Task: find the pressure at which the lattice parameter a of HfTiPb2O6 (P4/mmm) reaches 3.941 Å, within 0.006 Å. Each run calculates the lattice parameter a with PBE in VASP 6.6.1. Runs are possible only at 0, 5, 10, 15 and 20 GPa.

The search starts at 0 GPa with a result of 4.074 Å.
The current value is too high. Since pressure usually shortens the lattice parameters, the next run uses 5 GPa, which gives 4.036 Å.
The last step moved toward the target without reaching it. At 10 GPa, further on, the result is 4.002 Å.
Drawing a straight line through the last two runs puts the target at about 19.0 GPa. The run at 20 GPa, nearest to it, gives 3.945 Å.
With this result inside the tolerance, the search for 3.941 Å is complete.